## Finding the biaxial strain in the (0001) plane that gives NaLiS2 (P6_3/mmc) the strain normal to the plane we want

I searched for the biaxial strain in the (0001) plane at which the strain normal to the plane of NaLiS2 (P6_3/mmc) is -1.068 %, give or take 0.100 %, using revTPSS in VASP 6.6.1. The setup allows runs at -3, -1.5, +1.5 and +3 %, but not at any other setting.

The first run, at +3 %, gave -1.306 %. With the current value too low, and given that a crystal that is stretched in a plane usually gets thinner across it, the sensible next step was -1.5 %. It produced 0.685 %. With the target between the values at -1.5 % and +3 %, the next setting was +1.5 %, which gave -0.687 %. Neither of the adjacent settings +1.5 % and +3 % gets within the tolerance, although -1.068 % lies between what they give. The best of them is +3 %, with -1.306 %. By linear interpolation the target would be reached at about +2.4 %, which is not one of the available settings.